Adjusting the pressure to bring Ba2HfTiO6 (P4/mmm) to a target density

Aim: find the pressure at which Ba2HfTiO6 (P4/mmm) has a density of 7.597 g/cm³ (tolerance 0.020 g/cm³). Method: PBEsol, run in Quantum ESPRESSO. The available settings are 0, 3, 6 and 12 GPa. No runs are possible between or beyond them.

Starting at 0 GPa gives 7.351 g/cm³.

As the value is too low and pressure raises the density, the search moves to 3 GPa. This gives 7.472 g/cm³.

The last two runs, joined by a straight line, meet the target at roughly 6.1 GPa. Using 6 GPa, the nearest available, gives 7.588 g/cm³.

That meets the target of 7.597 g/cm³ within tolerance. No further runs needed.